Finding the shear strain between [010] and [001] that gives LuScSi2O7 (C2) a set effective electron mass

At which shear strain between [010] and [001] does the effective electron mass of LuScSi2O7 (C2) come to 2.324 mₑ, within 0.008 mₑ? We find out with r2SCAN in the unnamed code. Only a fixed set of settings is available: 0, +1.8, +3.6 and +5.4 %.

At 0 % the calculation gives 2.171 mₑ. With the first run placed at the extreme end of the range and its result too low, the search could only move in one direction. +3.6 % was therefore tried next, giving 2.237 mₑ. The last step goes the right way but not far enough. We move on to +5.4 %. It gives 2.329 mₑ. This is close enough. We end the search here. The runs bracket the target. Interpolation places exactly 2.324 mₑ near +5.30 %.